Locating a target transverse speed of sound among crystals of two elements

This search covers 12 crystals of two elements, and the aim is a transverse speed of sound of 1.868 km/s within 0.060 km/s. Candidates are calculated one by one with MACE-MPA-0 in MACE 0.3.16.

Each candidate's mean nearest-neighbour distance, known from earlier calculations, appears in the following table.

```
candidate,structure,mean nearest-neighbour distance (Å)
Co3Cu,Cmmm,2.4890
NbMo3,R-3m,2.7603
Ba2O3,I4_1md,2.2085
TiMo3,R-3m,2.7266
Co3Pd,Cu3Au type,2.5810
Ni3Pt5,Cmm2,2.6299
V6Mo,R-3,2.5633
AlGa,R-3m,2.8864
La3Pb,Cu3Au type,3.5889
PtSn2,fluorite,2.8405
Mn2N,P-31m,1.9419
HfZn2,cubic Laves,2.7418
```

For crystals of two elements, earlier results point to a link: a larger mean nearest-neighbour distance usually comes with a lower transverse speed of sound. The search uses this as a guide.

Starting with Ni3Pt5, the calculation gives 2.022 km/s. Too high. Next comes TiMo3, whose mean nearest-neighbour distance is larger, at 2.7266 Å, and its result is 3.112 km/s. Moving away from the target, the result for TiMo3 goes against the rule of thumb, and the mean nearest-neighbour distance is evidently not all that counts. The search goes on. With the result too high, La3Pb is chosen for its larger mean nearest-neighbour distance of 3.5889 Å. It yields 1.630 km/s. Since the result is below the target, the next candidate has a smaller mean nearest-neighbour distance. The choice is AlGa (2.8864 Å), which gives 1.885 km/s. This crystal is the one the search was looking for, found after four runs.